Among 10 crystals of space group P2/m, we search for one with a band gap of 3.678 eV within 0.060 eV, calculating each candidate separately with WC in FLEUR MaX-R8.1. The crystal structures had been relaxed with PBEsol before these calculations.

For every candidate, the mean atomic mass is known beforehand, as shown below.

| candidate | mean atomic mass (u) |
|---|---|
| Sn6TeSe2S3 | 91 |
| Si3GeO8 | 24 |
| Sc2GaInN4 | 41 |
| Li4LaNbN4 | 32 |
| AlGaCu2O4 | 36 |
| YSc2InN4 | 44 |
| Co4PdPt2Rh | 104 |
| FeCoNiPt | 92 |
| ZrGe3O8 | 36 |
| LuVMo2 | 104 |

The next candidate was chosen using a trend from earlier results for crystals of space group P2/m: a higher mean atomic mass mostly goes with a smaller band gap. The first candidate is FeCoNiPt, and its band gap comes out as 0.000 eV. Since the value is too low, the next candidate is Si3GeO8, with a lower mean atomic mass of 24 u. Its result is 3.679 eV. This crystal is therefore the one the search was looking for.